It is to be determined at which strain along [110] under uniaxial stress the volume per atom of SiO2 (rutile) is 7.81 Å³, with a tolerance of 0.01 Å³. PBEsol calculations in VASP 6.6.1 are used for this. Only the settings -2, -1, 0, +1 and +2 % are available for the runs.

A first run was made at 0 %, giving 7.87 Å³. It is known that stretching a crystal usually gives it more volume. As the current value is too high, -1 % is chosen for the next run, and a value of 7.80 Å³ is obtained. The tolerance is met, so the search is ended here. From interpolation between the runs, exactly 7.81 Å³ is estimated to occur at about -0.86 %.